Selection of a crystal from crystals that contain strontium by its minimum direct gap

This search covers 11 crystals that contain strontium. It looks for a minimum direct gap of 3.73 eV, within 0.10 eV. Each run is an r2SCAN calculation in GPAW for a single candidate. Earlier calculations give the formation energy for every candidate. The table lists them.

```
candidate   structure  formation energy (eV/atom)
SrTi3Pb2O9       Amm2                       −2.82
SrCaZr2O6        P4mm                       −3.51
SrLaAgTeO6      F-43m                       −2.02
SrCaZrHfO6      F-43m                       −3.51
SrHf2SnO6        Amm2                       −3.13
Sr2ZrSnO6      P4/mbm                       −3.05
SrTiAl2O6       I-42m                       −3.04
Sr3ZrHf2O9     P4/mmm                       −3.59
SrSn2PbO6      P4/mmm                       −2.00
SrCa3Zn2N4       Amm2                       −0.79
SrAlGeH          P3m1                       −0.61
```

Earlier results for crystals that contain strontium show a trend. Those with a higher formation energy mostly have a smaller minimum direct gap. This guides the choice of candidates.

The first candidate is SrCaZrHfO6. Its minimum direct gap comes out as 4.08 eV. The last result is too high. A crystal with a higher formation energy is next. This is SrHf2SnO6, with a formation energy of −3.13 eV/atom. It gives 3.81 eV. This crystal matches the target of 3.73 eV. The search is complete after two runs.